PBEsol calculations in VASP are used to find at which pressure the volume per atom of ZnS (wurtzite) equals 18.16 Å³, within 0.07 Å³. Calculations can be carried out only at the following settings: 0, 2.5, 5 and 7.5 GPa.

The first run, at 0 GPa, gives 19.25 Å³. Because pressure lowers the volume per atom, a value that is too high indicates which side to search next. The choice is 2.5 GPa, giving 18.68 Å³.

The last two runs, joined by a straight line, put the target near 4.8 GPa. 5 GPa is the closest available setting and gives 18.20 Å³. This meets the target: at 5 GPa the result is 18.20 Å³, after three runs in total.